## Search among tin-doped crystals for a target maximum gap near the Fermi level

This section describes how I searched 9 tin-doped crystals for a maximum gap near the Fermi level of 4.1 eV (within 0.1 eV), computing the maximum gap near the Fermi level for each candidate in turn with r2SCAN+rVV10 in the unnamed plane-wave code. From earlier calculations, I have the following values of distance to the site's neighbours for the candidates.

| candidate | crystal structure | defect | mean distance to neighbours (Å) |
|---|---|---|---|
| WTe2 | P6_3/mmc | Sn-doped, cell of 24 atoms | 2.893 |
| ZnSe | wurtzite | Sn-doped, cell of 36 atoms | 2.611 |
| YGaO3 | Pnma | Sn-doped, cell of 40 atoms | 2.115 |
| Ga3InTeSe3 | P3m1 | Sn-doped, cell of 32 atoms | 2.648 |
| ScNbO4 | P2/c | Sn-doped, cell of 48 atoms | 2.056 |
| SiN2 | Pa-3 | Sn-doped, cell of 48 atoms | 2.070 |
| GaAs | zinc blende | Sn-doped, cell of 32 atoms | 2.634 |
| Ga3In4AsP6 | Cm | Sn-doped, cell of 28 atoms | 2.670 |
| AlInP2 | P-4m2 | Sn-doped, cell of 32 atoms | 2.558 |

Among tin-doped crystals, a larger distance to the site's neighbours has mostly gone with a smaller maximum gap near the Fermi level in earlier results, and I chose candidates accordingly.

The first candidate is Sn-doped WTe2, whose maximum gap near the Fermi level comes out as 0.4 eV.

Since the result falls short of the target, the next candidate has a smaller distance to the site's neighbours. I took Sn-doped YGaO3 (2.115 Å) and obtained 4.1 eV.

The search therefore ends here, with this crystal as the one sought.